I sought the share of Se replaced by Te at which the lattice parameter a of GaInSe2 (I4/mcm) reaches 7.9218 Å within 0.0200 Å, using PET-OMAD-S calculations in UPET. Calculations can be carried out only at the following settings: 0, 25, 50, 75 and 100 %.

My first run used 25 % and gave a value of 8.0326 Å. With the result above the target and no direction yet known, I tried 0 % next, which gave 7.9135 Å.

With this value inside the tolerance, I stopped the search after two runs in total. Between the computed settings, 7.9218 Å would be reached exactly at approximately 1.7 %.